## Notes on strain along [001] under uniaxial stress and the target volume per atom of Cu5Sn2Te7 (C2)

Question: at which strain along [001] under uniaxial stress does the volume per atom of Cu5Sn2Te7 (C2) reach 27.173 Å³, within 0.010 Å³? Calculations with PBEsol in the unnamed code are used to find out. Calculations are limited to -3, -2, -1 and 0 %.

Starting at 0 %, the calculation gives 27.307 Å³. So far the value is too high. Known from physics: stretching a crystal usually gives it more volume. Next run uses -2 % and gives 27.170 Å³. That is within the tolerance of the target, so the search stops here. Between the runs, the exact value of 27.173 Å³ would be hit at roughly -1.96 %.